At which biaxial strain in the (001) plane does the mean nearest-neighbour distance of Si (I4_1/amd) reach 2.500 Å, within 0.003 Å? Calculations with PBEsol in CP2K answer this. A run can be set up at -1, 0, +1 and +2 %, but not at any other setting.

Starting at 0 %, the calculation gives 2.481 Å. So far the result is too low. It is known that stretching a crystal usually moves its atoms apart. This points to +2 % as the next setting, which gives 2.524 Å. A straight line through the last two points crosses the target at about +0.9 %. Of the available settings, +1 % is nearest. It gives 2.502 Å. This is within the tolerance, and the search ends after three runs.